## A worked search: the Debye temperature of crystals of space group P4/mmm that contain tungsten

Which of 10 crystals of space group P4/mmm that contain tungsten had a Debye temperature of 364 K, within 10 K? To find out, we calculated the Debye temperature of one candidate at a time, using r2SCAN in the unnamed code.

To guide the search, we used the mean atomic mass, which was already known for all candidates. The table below gives it.

\begin{tabular}{lr}
\hline
candidate & mean atomic mass (u) \\
\hline
AgIr2W & 169.0 \\
Al5CuWMo & 59.8 \\
Cu2PtW & 126.5 \\
TiAlW2 & 110.6 \\
Nb5Cr4W & 85.6 \\
PtWMo2 & 142.7 \\
AlIr2W & 148.8 \\
WMoO6 & 47.0 \\
TaWGe4 & 109.2 \\
WMoSi2Ge2 & 80.2 \\
\hline
\end{tabular}

Our choice was guided by earlier results for crystals of space group P4/mmm that contain tungsten. In those, a higher mean atomic mass had mostly come with a lower Debye temperature. We started with WMoO6. Its Debye temperature was 662 K. We were above the target. Following the rule of thumb, we tried Cu2PtW, whose mean atomic mass of 126.5 u is higher. The result was 215 K. A straight line through the last two results put the target at a mean atomic mass of about 100.0 u. Of the candidates left, TaWGe4 came nearest (109.2 u), and it gave 461 K. From a linear estimate through the last two points, the target lay near a mean atomic mass of 116.0 u. The nearest candidate left was TiAlW2, with 110.6 u. Its result was 366 K. This crystal met the target of 364 K within the tolerance, so we stopped.